AlN (wurtzite): finding the thickness of a film with (10-10) faces that gives the wanted band gap

The task is to find the thickness of a film with (10-10) faces that brings the band gap of AlN (wurtzite) to 4.044 eV, within 0.010 eV. Calculations with HSE06@PBE in GPAW 26.7.0 answer it. Before these calculations, PBEsol relaxes all crystal structures. We restrict the search to 8.1, 10.8, 13.5 and 16.2 Å, since the setup allows runs at these settings only.

At 8.1 Å, the first calculation yields 3.833 eV. At the outermost setting the first run gives a value that is too low. The remaining candidates all lie on one side, and the next run, with 10.8 Å, gives 3.946 eV.

The direction is right and the step too small. We go on to 13.5 Å and get 4.012 eV. The last step goes the right way but not far enough, so we continue to 16.2 Å. It gives 4.044 eV. This lies within the tolerance, and the search closes after four runs.